## Crystals that contain magnesium screened by volume per atom

Target: a volume per atom of 15.11 Å³ ± 0.60 Å³. Candidates: 8 crystals that contain magnesium. Method: PBE, the unnamed code, one candidate per run. The mean atomic mass of each candidate is already known and is listed below.

```
candidate,mean atomic mass (u)
MgCd2S3 (P3m1),57.6
MgCdS4 (I4/mmm),44.2
MgCd3O4 (Cmmm),53.2
MgH2 (P4/mmm),8.8
Mg3Br (P6_3/mmc),38.2
Mg3CdTe4 (P-4m2),87.0
MgSi2N (P6/mmm),23.6
MgHf2O (P6/mmm),99.3
```

Within crystals that contain magnesium, the mean atomic mass and the volume per atom have so far tended to rise together, those with a higher mean atomic mass mostly having a larger volume per atom. This informs the selection. First to be calculated is MgCd2S3, with 25.03 Å³. Too high. Moving to a lower mean atomic mass, the search takes MgSi2N, whose mean atomic mass is 23.6 u, and obtains 18.20 Å³. Since the value lies above the target, MgH2 is chosen for its lower mean atomic mass of 8.8 u. Its result is 9.56 Å³. No crystal was found to meet the target of 15.11 Å³. According to the rule governing the search and the values obtained so far, the required mean atomic mass lies between 8.8 u and 23.6 u, and none of the untried candidates lies within that span. Closest recorded value: 18.20 Å³, for MgSi2N.